This page records a search for the thickness of a film with (110) faces at which the ionisation energy of GaAs (zinc blende) comes to 4.811 eV, with a tolerance of 0.002 eV. All runs use RPBE in VASP. Before these calculations, all structures had been relaxed using PBEsol. The set of possible runs is fixed: 6, 10.1, 14.1 and 18.1 Å.

We start at 18.1 Å, which gives 4.804 eV.

With the first run at the end of the available range and its result too low, the search can only move one way. Next is 10.1 Å, which gives 4.827 eV.

Since the results at 10.1 Å and 18.1 Å bracket the target, we try 14.1 Å, which lies between them, and get 4.810 eV.

With 4.810 eV at 14.1 Å, the target of 4.811 eV is met, after three runs in total.

Summary of runs, earliest first:

```
thickness (Å)  ionisation energy (eV)
18.1                            4.804
10.1                            4.827
14.1                            4.810
```